# Finding the biaxial strain in the (0001) plane that gives Ga4Te3S (P3m1) a chosen density

The goal here is to find the biaxial strain in the (0001) plane at which Ga4Te3S (P3m1) has a density of 5.25 g/cm³, within 0.01 g/cm³. We answer this with PBE+D3(BJ), using GPAW 26.7.0. Calculations are available at -3, -2, -1 and 0 % and at no other settings.

As a starting point, we take 0 %. The result is 5.18 g/cm³.

At this point the value is too low. It is known that stretching a crystal usually lowers its density, so the search moves to -1 %. The result there is 5.25 g/cm³.

This is within the tolerance, so the search ends after two runs.